The lattice parameter c of ScGa2InO6 (R3) should come to 13.873 Å, within 0.020 Å. The pressure that achieves this is sought with MACE-MPA-0 in MACE 0.3.16. Runs are possible only at 0, 3, 6 and 12 GPa.

A first calculation at 0 GPa returns 13.998 Å. The value so far is too high. Since pressure usually shortens the lattice parameters, the next setting is 6 GPa. It gives 13.752 Å. Drawing a straight line through the last two results puts the target at about 3.0 GPa. The run at 3 GPa, the nearest setting, gives 13.872 Å. That is within the tolerance of the target, so the search ends.